# Finding the shear strain between [001] and [010] that gives Ta2O5 (C2/c) a target mean nearest-neighbour distance

Using r2SCAN in VASP, the shear strain between [001] and [010] was adjusted from run to run to bring the mean nearest-neighbour distance of Ta2O5 (C2/c) to 1.8925 Å, within 0.0007 Å. The available settings are limited to 0, +2.25, +4.5 and +6.75 %.

Starting at +2.25 %, the value obtained is 1.8940 Å.

As the result exceeds the target and one run cannot indicate the way to go, a further calculation is done at +4.5 %, with a result of 1.8903 Å. Neither +2.25 % nor +4.5 % gives a result within the tolerance, although 1.8925 Å lies between them. Of the two, +2.25 % is nearer, with 1.8940 Å. A linear estimate between the two results puts the target at about +3.2 %.